## Band gap of GaN (wurtzite) as a function of uniaxial strain along x

The aim is to find the uniaxial strain along x at which GaN (wurtzite) has a band gap of 1.99 eV to within 0.01 eV. Each run is an LDA calculation in the unnamed code. Runs are restricted to 0, +1.2, +1.8 and +3 %, with no intermediate settings possible.

The search begins at +3 %, with a result of 1.89 eV. At the end of the range, the first run fell short of the target. That leaves the settings on one side only. With +1.2 %, the result is 2.03 eV.

A straight line through the two latest results crosses the target at roughly +1.71 %. With +1.8 % as the nearest available setting, the run gives 1.99 eV. This meets the target within the tolerance, which ends the search.